Among 10 crystals of space group C2, I'm looking for one whose mean nearest-neighbour distance comes to 2.376 Å, within 0.030 Å. Method: PBEsol in VASP 6.6.1, one candidate per run.

The mean atomic mass is already known for each candidate:

```
candidate,mean atomic mass (u)
ZrTi2O6,31
Cu2BrN,55
Al2Ga3In4BSb10,98
Cu5Ag3O4,59
Cu4SiCS6,41
Ga2Ag2Se3S,78
ZrHfTi2O8,41
YSc2AlSi4O14,25
Zn2Si2AsP3,44
Cd2Sn2Bi3Sb,151
```

The choice leans on earlier results for crystals of space group C2, where a higher mean atomic mass has mostly meant a larger mean nearest-neighbour distance.

1. Starting with Cd2Sn2Bi3Sb, the calculated mean nearest-neighbour distance is 2.832 Å.
2. The result is above the target, so the next candidate should have a lower mean atomic mass. Al2Ga3In4BSb10 has 98 u and comes out at 2.607 Å.
3. A linear estimate from the two most recent results suggests a mean atomic mass of approximately 44 u. The nearest remaining candidate is Zn2Si2AsP3, with 44 u, which yields 2.290 Å.
4. The last two results, joined by a straight line, point to a mean atomic mass of about 59 u. Among the candidates left, Cu5Ag3O4 is nearest, with 59 u, and gives 1.885 Å.
5. Against the rule of thumb, Cu5Ag3O4 moved away from the target. Mean atomic mass is a guide, not the whole story. Since the value is too low, the next crystal should have a higher mean atomic mass. The choice is Ga2Ag2Se3S, at 78 u, and it yields 2.389 Å.

This crystal fits the target of 2.376 Å. The search ends here.